The aim is to find the biaxial strain in the (100) plane that gives Ga2Tl2Te3Se (Fmm2) a mean nearest-neighbour distance of 2.7489 Å, to within 0.0006 Å. We run calculations with PBEsol in GPAW to find it. Only the following settings are possible for the runs: -1, 0, +1 and +2 %.

The first run is at +1 %. It gives 2.7449 Å. That is too low. To find out which way to go, we make a second run at 0 %. The result is 2.7488 Å. That is close enough to the target of 2.7489 Å. The search stops here.